The longitudinal speed of sound of CdS (zinc blende) is calculated at several values of pressure with PBEsol in VASP, until it reaches 4.479 km/s to within 0.010 km/s. The settings open to calculation are limited to 0, 2, 4 and 6 GPa.

At 0 GPa, the first calculation gives 4.206 km/s.

A value below the target from the first run, taken at an end of the range, leaves only one direction open. Next in that direction is 4 GPa, with a result of 4.390 km/s.

A straight line through the last two runs reaches the target at about 5.9 GPa. The nearest available setting is 6 GPa, which gives 4.473 km/s.

The run at 6 GPa gives 4.473 km/s, which meets the target of 4.479 km/s. This took three runs in all.

Below is the full set of runs, listed in the order performed.

| pressure (GPa) | longitudinal speed of sound (km/s) |
|---|---|
| 0 | 4.206 |
| 4 | 4.390 |
| 6 | 4.473 |